The task is to find the biaxial strain in the (0001) plane that gives WMoTe2Se2 (P-6m2) a minimum direct gap of 1.842 eV within 0.020 eV. Each run is a PBEsol0 calculation in VASP. All geometries come from an earlier relaxation with PBE+D3(BJ). Only -1.2, 0, +1.2 and +2.4 % are available as settings for the runs.

I started at 0 %, which gives 2.003 eV.

The result lies above the target, so a second point is needed to find the direction. At -1.2 % the value is 2.146 eV.

Linearly, the last two runs point to about +1.4 %. The nearest setting is +1.2 %, and the calculation there gives 1.835 eV.

With this result inside the tolerance, the search is complete after three runs.

Below is each run in turn, in the same order as in the text above.

| strain (%) | minimum direct gap (eV) |
|---|---|
| 0 | 2.003 |
| -1.2 | 2.146 |
| 1.2 | 1.835 |